## The Young's modulus of crystals that contain bismuth: locating a chosen value

Which of 13 crystals that contain bismuth has a Young's modulus of 153.75 GPa, within 5.00 GPa? The Young's modulus is calculated with MACE-MPA-0 in MACE for one candidate at a time. The mean nearest-neighbour distance of each candidate is known from earlier calculations and is listed below.

| candidate | mean nearest-neighbour distance (Å) |
|---|---|
| CdBi2O6 (Pmn2_1) | 2.1581 |
| BiSbO4 (Cmmm) | 2.0703 |
| LuBiO3 (P3m1) | 2.2913 |
| BaSrBi5Sb (P4/mmm) | 3.5719 |
| TaBi2SbO8 (Immm) | 2.0629 |
| NaYBi (I4/mmm) | 3.1086 |
| Au10SnBi (C2) | 2.9205 |
| Ba2FeBiO6 (Fm-3m) | 2.2439 |
| La2FeBiO6 (P-6m2) | 2.1970 |
| Zr2InBiTe2 (P-4m2) | 3.0361 |
| ScAu2BiO4 (P-3m1) | 2.1052 |
| LuNiBi (half-Heusler) | 2.7729 |
| GaNi2Bi (Pmn2_1) | 2.5239 |

Since earlier results for crystals that contain bismuth show a larger mean nearest-neighbour distance mostly going with a lower Young's modulus, the candidates are chosen accordingly.

1. Calculated first, GaNi2Bi gives 73.23 GPa.
2. That is too low, so a crystal with a smaller mean nearest-neighbour distance comes next: TaBi2SbO8, whose mean nearest-neighbour distance is 2.0629 Å. It gives 158.31 GPa.

Since this is within the tolerance of the target value, this crystal is the one that was looked for, found after two runs.